Matching a wanted density in YClO (P4/nmm) by changing the biaxial strain in the (110) plane

The question is at which biaxial strain in the (110) plane the density of YClO (P4/nmm) reaches 4.228 g/cm³, within 0.010 g/cm³. I answer it with PBE calculations in VASP. Keep in mind that the setup allows 0, +1.5, +3 and +4.5 % and nothing else.

My first run is at 0 %. It gives 4.515 g/cm³.
At this point the result is too high, and stretching a crystal usually lowers its density. That points to +3 %, and the run there gives 4.325 g/cm³.
Drawing a straight line through the last two results, I expect the target near +4.5 %. I run the nearest available setting, +4.5 %, and get 4.232 g/cm³.
That result is close enough to 4.228 g/cm³, and the search ends after three runs.